The task is to find, among 13 crystals that contain zinc, a crystal whose band gap lies within 0.09 eV of 1.62 eV. Candidates are calculated one after the other with HSE06@PBE in GPAW. Structural relaxation had been done earlier, with PBE. The table below gives the known mean atomic mass of each candidate.

```
candidate     structure  mean atomic mass (u)
Mg2ZnGeO4          P4mm                  31.3
ZnBeCd2Se4           Pm                  76.9
MgZnCd2O4          P3m1                  47.3
ZnCdTe2             R3m                 108.2
Na2ZnO2          P2_1/c                  28.7
MgZnCd2Se4           Pc                  78.8
MgZnSiSnO6           R3                  33.2
MgZnCd2Te3Se         Pm                  97.0
MgZnO2            P-4m2                  30.4
Zn4GaInO7      P6_3/mmc                  42.9
Mg3Zn2CdO6         P3m1                  34.3
BaZnNF           P4/nmm                  58.9
Zn4Te2SeS          Pmm2                  78.5
```

Since earlier results for crystals that contain zinc show that those with a higher mean atomic mass mostly have a smaller band gap, the mean atomic mass of each candidate offered a guide to where its band gap would lie.

The search starts with Zn4Te2SeS, which gives a band gap of 1.72 eV.

This is too high, so a crystal with a higher mean atomic mass is next: MgZnCd2Se4, whose mean atomic mass is 78.8 u. It gives 1.86 eV.

The rule of thumb does not hold for MgZnCd2Se4, whose result moved away from the target. Other factors besides the mean atomic mass play a part, and the search goes on. With the value too high, a candidate with a higher mean atomic mass follows. MgZnCd2Te3Se, whose mean atomic mass is 97.0 u, gives 1.63 eV.

This crystal is the one that was looked for, and the search ends after three runs.